At what biaxial strain in the (110) plane does SrVO3 (cubic perovskite) reach a volume per atom of 11.74 Å³, to within 0.01 Å³? Calculations with PET-OMat-S in UPET 0.3.1 answer this. The set of possible runs is fixed: -1.5, -1, -0.5 and 0 %.

We start at 0 %, which gives 11.95 Å³.

The value so far is too high. Since stretching a crystal usually gives it more volume, the next run moves to −1 %, which gives 11.80 Å³.

A straight line through the last two runs reaches the target at about −1.40 %. The nearest available setting is −1.5 %, which gives 11.73 Å³.

That is close enough to the target of 11.74 Å³, and the search stops after three runs.